How to search crystals of three elements for a target bulk modulus

Here we search among 16 crystals of three elements for a bulk modulus of 43.57 GPa. A result within 7.00 GPa counts as a match. We calculate the candidates one after another with PET-OMAD-S in UPET.

The table below lists the mean nearest-neighbour distance of each candidate, known from earlier calculations.

```json
[
  {"candidate": "NaHF2", "structure": "R-3m", "mean nearest-neighbour distance (Å)": 1.438},
  {"candidate": "TaNbSi2", "structure": "Amm2", "mean nearest-neighbour distance (Å)": 2.630},
  {"candidate": "Ga3AlAs4", "structure": "P-4m2", "mean nearest-neighbour distance (Å)": 2.454},
  {"candidate": "Ga2SbP", "structure": "P-4m2", "mean nearest-neighbour distance (Å)": 2.456},
  {"candidate": "CaFe2As2", "structure": "I4/mmm", "mean nearest-neighbour distance (Å)": 2.452},
  {"candidate": "SiGe5C4", "structure": "Cm", "mean nearest-neighbour distance (Å)": 1.919},
  {"candidate": "MgCuS2", "structure": "C2/m", "mean nearest-neighbour distance (Å)": 2.356},
  {"candidate": "ScB2C2", "structure": "P4/mbm", "mean nearest-neighbour distance (Å)": 1.707},
  {"candidate": "Li4HI3", "structure": "Pm-3m", "mean nearest-neighbour distance (Å)": 2.857},
  {"candidate": "BeSnP2", "structure": "I-42d", "mean nearest-neighbour distance (Å)": 2.260},
  {"candidate": "Ba2HfSe4", "structure": "I4/mmm", "mean nearest-neighbour distance (Å)": 2.759},
  {"candidate": "K3AgBr4", "structure": "Pm-3m", "mean nearest-neighbour distance (Å)": 3.150},
  {"candidate": "GaB4P5", "structure": "Cm", "mean nearest-neighbour distance (Å)": 1.997},
  {"candidate": "MgSiAs2", "structure": "P3m1", "mean nearest-neighbour distance (Å)": 2.384},
  {"candidate": "HfSiO4", "structure": "I4_1/a", "mean nearest-neighbour distance (Å)": 1.736},
  {"candidate": "Al3GaSb4", "structure": "P-43m", "mean nearest-neighbour distance (Å)": 2.657}
]
```

Among crystals of three elements, a larger mean nearest-neighbour distance mostly goes together with a lower bulk modulus, as earlier results show. This gives us a useful hint for choosing the next candidate.

We begin the search with Ga2SbP. The result is 61.11 GPa.

Since the value exceeds the target, the next candidate should have a larger mean nearest-neighbour distance. The calculation for Al3GaSb4, whose mean nearest-neighbour distance is 2.657 Å, gives 47.13 GPa.

This matches the target of 43.57 GPa, so this crystal is the one we were looking for. The search took two runs.